## Search for the share of Mn replaced by Li that gives MnBr2 (sheet) the wanted maximum atomic spin moment

The aim is to find the share of Mn replaced by Li at which MnBr2 (sheet) has a maximum atomic spin moment of 4.171 μB (within 0.010 μB), using PBE calculations carried out with GPAW. Runs are restricted to 0, 8.33, 14.29 and 25 %.

Starting at 14.29 %, the calculation yields 4.275 μB. A second run at 0 % is needed, since the first value lies above the target and says nothing about the direction. It returns 4.378 μB. A straight line through the last two runs reaches the target at about 28.7 %. The nearest available setting is 25 %, which gives 4.174 μB. That is close enough to 4.171 μB, and the search concludes after three runs.

Listed in the following table, in the order in which they were carried out, are all runs described above.

```
share replaced (%)  max. spin moment of an atom (μB)
14.29                                          4.275
0                                              4.378
25                                             4.174
```